# Finding the pressure at which MnHO2 (P2_1/c) reaches a target minimum direct gap

Finding the pressure at which the minimum direct gap of MnHO2 (P2_1/c) is 1.441 eV, within 0.020 eV, took several MS2 calculations in GPAW 26.7.0, which I describe below. I should add that the structures used here had already been relaxed with r2SCAN. I should add that I can only run the calculations at 0, 4, 8 and 16 GPa and at nothing in between.

The first run, at 0 GPa, gave 1.704 eV. Since the starting run sat at the extreme end of the range and its result was already too high, the search could only move the other way. I tried 4 GPa next and got 1.554 eV. Drawing a straight line through the last two results puts the target at roughly 7.0 GPa. The closest setting I could use was 8 GPa, and there the result was 1.431 eV. Since this lies within the tolerance, the search was complete after three runs.

To keep things in one place, I have collected all of those runs below, in the order they were made.

| pressure (GPa) | minimum direct gap (eV) |
|---|---|
| 0 | 1.704 |
| 4 | 1.554 |
| 8 | 1.431 |